Calculations with PBEsol in Quantum ESPRESSO seek the pressure at which the lattice parameter a of BaF2 (fluorite) equals 5.8866 Å, within 0.0100 Å. Calculations are available only at 0, 4, 8 and 12 GPa.

The search starts at 0 GPa. This gives 6.1657 Å. So far the value was too high. The search moved to 4 GPa because pressure usually shortens the lattice parameters. This run gave 6.0505 Å. By a linear estimate, the target lies at about 9.7 GPa. The run is made at 8 GPa, the nearest possible setting. It yields 5.9607 Å. A linear estimate from the last two runs puts the target near 11.3 GPa. The closest setting is 12 GPa, which gives 5.8868 Å. The result lies within the tolerance. No further runs were needed.